Here, 11 crystals that contain phosphorus are candidates. One of them should have a maximum zone-centre phonon frequency without LO shift of 309.02 cm⁻¹, within 7.00 cm⁻¹. The candidates are calculated one by one with PET-OMat-S, using UPET 0.3.1.

Earlier work provides volume per atom for each candidate, as listed in the following table.

```
candidate,structure,volume per atom (Å³)
MgCuPBr,P4/mmm,18.7
Mn2CoNiP2,P2_1/m,11.3
CoCu2AuP2,Pmn2_1,14.3
MgSnSbP,I2_12_12_1,30.2
Ru4SbP,P4mm,15.5
Mn2PI,P-6m2,19.3
NaInPI,R3m,28.6
AlIn4P5,R3m,25.2
K4PbP2,R-3m,39.2
B2PN,P-4m2,8.8
Sn3P2S3,P-62m,22.1
```

Earlier results for crystals that contain phosphorus show that those with a larger volume per atom mostly have a lower maximum zone-centre phonon frequency without LO shift. This is used to guide the choice. First, AlIn4P5 is calculated. The result is 423.56 cm⁻¹. The result is too high. A larger volume per atom is therefore sought. MgSnSbP is chosen (30.2 Å³), and it gives 309.45 cm⁻¹. This crystal is accordingly the one looked for, and no further crystals are examined.